The biaxial strain in the (110) plane at which K2Te (antifluorite) reaches the wanted strain normal to the plane

In this part we want to find the biaxial strain in the (110) plane at which the strain normal to the plane of K2Te (antifluorite) reaches 0.7 %, within 0.1 %. To answer this we ran calculations with MACE-MPA-0 in MACE. The runs were limited to -1, -0.5, +0.5 and +1 %, so no other settings were available to us.

At -0.5 %, the result is 0.4 %.

So far the value is too low. We know that a crystal that is stretched in a plane usually gets thinner across it, so the next step was -1 %, which gave 0.7 %. This is close enough to 0.7 %, and we are done after two runs.